Among 8 crystals that contain zinc, a crystal with an effective electron mass of 0.33 mₑ, to within 0.01 mₑ, was sought. Candidates were calculated one after another with PBEsol, using VASP 6.6.1. Values of the band gap for each candidate were available from earlier calculations and are listed in the following table.

```
candidate      structure  band gap (eV)
ZnCd3Te4           P-43m           0.75
VZn2BO6               R3           2.27
ZnInPTe              R3m           0.48
MgZnSiO4              Cm           2.34
Mg6Zn2Te7Se         Imm2           0.50
Zn4Te3Se            Pmm2           0.99
Mg2ZnCdHg2Te6       Pmm2           0.62
Zn2TeSe           Pmn2_1           0.78
```

Among crystals that contain zinc, a larger band gap had been found mostly to go with a larger effective electron mass in earlier results. The search made use of this trend.

Starting with Mg2ZnCdHg2Te6, the calculation gave 0.06 mₑ. To raise the result, a candidate with a larger band gap was selected, namely Zn4Te3Se (0.99 eV). It gave 0.08 mₑ. The value lay below the target, so the search moved to a larger band gap. For VZn2BO6, with 2.27 eV, the calculation gave 1.57 mₑ. After three runs, the search was closed without a result. The rule that guided it, applied to the values already obtained, called for a band gap between 0.99 eV and 2.27 eV. No candidate that remained untried fell within these bounds, and the nearest value found was 0.08 mₑ, for Zn4Te3Se.